The question addressed here is what strain along [010] under uniaxial stress gives Nb2O5 (P2/m) a volume per atom of 13.55 Å³, allowing a deviation of 0.02 Å³. It is answered by calculations with PBEsol in Quantum ESPRESSO 7.5. The setting may take the values -3, -2, -1 and 0 % and no others.

Starting at 0 %, the calculation returns 13.74 Å³. So far the value is too high. It is known that stretching a crystal usually gives it more volume. The search therefore continues with -2 %, and the result is 13.56 Å³. This result is close enough to the target, within the stated tolerance, and the search ends at this point.